Among 12 crystals of space group Cm, we look for one with a band gap of 4.8 eV, within 0.2 eV. We calculate candidates one by one with r2SCAN+rVV10 in VASP 6.6.1. The structures come from an earlier relaxation with PBE. For each candidate, the table gives the known mean atomic mass.

```
candidate    mean atomic mass (u)
ScAl3O6                     22.19
Ga2Pt3Sn2                  137.44
Al3GaB2P6                   29.84
HfWN                       125.45
Li4SiGeS6                   26.74
Al3GaB2AsP5                 33.51
Lu2AlGaO6                   54.26
Li4SiGeTe6                  74.51
GaAlSb2                     85.06
LuAlO3                      49.99
Ge3C                        57.48
GaSb2AsP2                   75.02
```

The choice follows a trend seen in earlier results for crystals of space group Cm. Those with a higher mean atomic mass mostly have a smaller band gap. First we calculate GaAlSb2, which gives a band gap of 0.0 eV. We need a higher value, so we choose ScAl3O6, with a lower mean atomic mass of 22.19 u. Its result is 4.9 eV. With this crystal the search is complete after two runs, since it is the one we are looking for.